Calculations with LDA in VASP were used to determine the strain along [0001] under uniaxial stress for which SiGe (R-3m) reaches a band gap of 0.32 eV, within 0.01 eV. The available runs are restricted to 0, +0.5, +1 and +1.5 %, and intermediate settings were not computed.

At +1.5 %, the starting point, the result is 0.19 eV. With the first run at an extreme setting giving too low a value, there was only one way to go, and +1 % was run next, giving 0.23 eV. By a linear estimate from the last two results the target lies near -0.12 %, so the next run was at 0 %, the closest available, giving 0.32 eV. This lies within the tolerance around the target of 0.32 eV, so the search ends after three runs.

A complete list of these runs, in the order in which they were made, is given in the table that follows.

```
strain (%)  band gap (eV)
1.5                  0.19
1                    0.23
0                    0.32
```